The question is which biaxial strain in the (001) plane gives Ba2YNbO6 (Fm-3m) a minimum direct gap of 3.491 eV, within 0.006 eV. Runs at several settings with r2SCAN in Quantum ESPRESSO answer it. For reference, the available settings are -0.75, 0, +0.75 and +1.5 %, and no others.

The first run, at -0.75 %, gives 3.551 eV. A value above the target at the outermost setting leaves settings on one side only. The next, 0 %, yields 3.549 eV. The target is still ahead in the same direction. A run at +0.75 % gives 3.493 eV. That is close enough to the target of 3.491 eV, and the search stops here.

For reference, the runs above are collected below in the order they were made.

```
strain (%)  minimum direct gap (eV)
-0.75                         3.551
0                             3.549
0.75                          3.493
```